The aim is to find the biaxial strain in the (001) plane at which Ba2MnFeO6 (P4/mmm) has a volume per atom of 12.10 Å³ within 0.02 Å³, using PBEsol calculations in Quantum ESPRESSO. Runs are available only at -1.6, -0.8, 0, +0.8 and +1.6 %.

Run 1 at 0 %: 11.87 Å³.

The result so far is too low. Since stretching a crystal usually gives it more volume, the next run uses +1.6 %, which gives 12.10 Å³.

This meets the target of 12.10 Å³ within the allowed deviation. No further runs are needed.